**Pressure as a route to a target minimum direct gap in H3C4S2NO (P-1)**

The question is at which pressure the minimum direct gap of H3C4S2NO (P-1) reaches 0.765 eV, within 0.050 eV. Calculations with LDA in SIESTA answer it. Before these calculations, the geometries were relaxed with HSE06+D3. Calculations are available only at 0, 1.5, 3 and 6 GPa, so the answer must be chosen from these settings.

Starting at 0 GPa gives 1.203 eV. The opening run, at the outermost setting, returned a value that is too high. The remaining candidates all lie on one side of it, so 3 GPa follows, with a result of 0.853 eV.

Still short of the target, the search continues in the same direction at 6 GPa, which yields 0.625 eV. No available setting meets the target. The results for 3 GPa and 6 GPa, which are neighbouring settings, bracket 0.765 eV, but neither lies within the tolerance. The closer is 3 GPa, with 0.853 eV, and a straight line between the two results reaches 0.765 eV at about 4.2 GPa.